Finding the thickness of a film with (111) faces that gives Ti (fcc) a chosen density of states near the Fermi level

For Ti (fcc), we look for the thickness of a film with (111) faces that gives a density of states near the Fermi level of 2.11 states/eV per atom, to within 0.01 states/eV per atom. Each run is a revPBE calculation in FLEUR MaX-R8.1. The atomic positions and cell shapes come from an earlier relaxation with PBE. We can carry out runs at 4.7, 9.5, 14.2 and 19 Å and at no other settings.

We begin at 14.2 Å and obtain 1.88 states/eV per atom. We are below the target, and one run cannot show the way. A second run, at 9.5 Å, gives 2.01 states/eV per atom. The last step went the right way but not far enough, so we go on to 4.7 Å. This gives 2.11 states/eV per atom. The search is finished, since this value is close enough to 2.11 states/eV per atom. It took three runs.